## Volume per atom of YScIn2N4 (Cm) as a function of biaxial strain in the (100) plane

The objective is a volume per atom of 12.07 Å³ for YScIn2N4 (Cm), to within 0.03 Å³, by adjusting the biaxial strain in the (100) plane. Each run is an LDA calculation in CP2K. Calculations are available only at the following settings: -2, -1, 0, +1 and +2 %.

An initial run is made at 0 % and gives 12.41 Å³. The value so far is too high. Since stretching a crystal usually gives it more volume, the next run uses -1 %, which gives 12.23 Å³. The linear estimate based on the last two runs is approximately -1.9 %. The closest setting that can be used is -2 %, and it yields 12.06 Å³. The result agrees with the target of 12.07 Å³ within the tolerance, so no further runs are needed.